At which biaxial strain in the (11-20) plane does Sc2TaNbN4 (P3m1) attain a density of 7.668 g/cm³ within 0.020 g/cm³? I address this question with PBE in VASP. The settings available to me were -1.2, 0, +1.2 and +2.4 %, and I have no results in between.

A first calculation at 0 % results in 7.949 g/cm³. At this point my result was too high. It is known that stretching a crystal usually lowers its density, so the next setting I chose was +1.2 %, and it yielded 7.813 g/cm³. A linear estimate from the last two points gives about +2.5 %. I therefore run at +2.4 %, the nearest available setting, and get 7.679 g/cm³. The result agrees with 7.668 g/cm³ within the tolerance, which concluded the search. In total I made three runs.